For Al3In2As5 (R3m), we want the biaxial strain in the (0001) plane at which its mean nearest-neighbour distance equals 2.460 Å within 0.001 Å. Runs with GFN1-xTB in tblite settle this. Calculations were possible only at 0, +1, +2 and +3 %.

The search begins at +2 %, with a result of 2.469 Å. The value so far is too high. Since stretching a crystal usually moves its atoms apart, the next setting should lie on the side that corrects this, so we try 0 %, which gives 2.460 Å. That is close enough to the target of 2.460 Å, and the search stops after two runs.